The question here is at which pressure the volume per atom of ZnHgSe2 (P3m1) reaches 25.83 Å³, within 0.04 Å³. I answer it with calculations using PET-MAD-S 1.6 in UPET 0.3.1. For reference, the settings that can be run are 0, 0.5, 1 and 1.5 GPa. Values in between cannot be computed directly.

Starting at 0 GPa, the calculation gives 26.10 Å³.

The value so far is too high. Since pressure lowers the volume per atom, the next run moves to 1 GPa, which gives 25.62 Å³.

A linear estimate from the last two points puts the target near 0.56 GPa. I run at 0.5 GPa, the closest setting, and get 25.85 Å³.

This lies within the tolerance of the target, so the search ends here.